**Searching among crystals that contain gallium for a crystal with a chosen volume per atom**

Which of 12 crystals that contain gallium reaches a volume per atom of 12.241 Å³, within 0.700 Å³? To answer this, the volume per atom is computed with PBEsol in VASP for one candidate at a time. Each candidate's mean atomic mass is already known and serves as a guide. The values are listed below.

```
candidate      structure  mean atomic mass (u)
Ga5InSb6              Cm                  99.5
GaSnTe2           P4/mmm                 110.9
GaTlTeSe          P4/mbm                 120.2
MnGa           CsCl type                  62.3
Ti2GaSi         P6_3/mmc                  48.4
YScGaN3             Cmmm                  40.9
AlGa3P4            I-42m                  45.0
Ga3BSb3N              Cm                  74.9
Ga4InBi3P2           R3m                 108.3
Al3Ga2InSb6           Cm                  88.8
Sc2AlGa4InAs8         Pm                  69.4
AlGa7Ag4            Amm2                  78.9
```

Earlier results for crystals that contain gallium indicate that a higher mean atomic mass mostly goes with a larger volume per atom, and the workflow uses this to choose among the candidates.

The first calculation, for Ti2GaSi, yields 16.718 Å³. Since the result lies above the target, a crystal with a lower mean atomic mass is taken next: YScGaN3, at 40.9 u, which gives 11.926 Å³. Since the result lies within the tolerance around the target of 12.241 Å³, this crystal is the one sought, and the search is complete.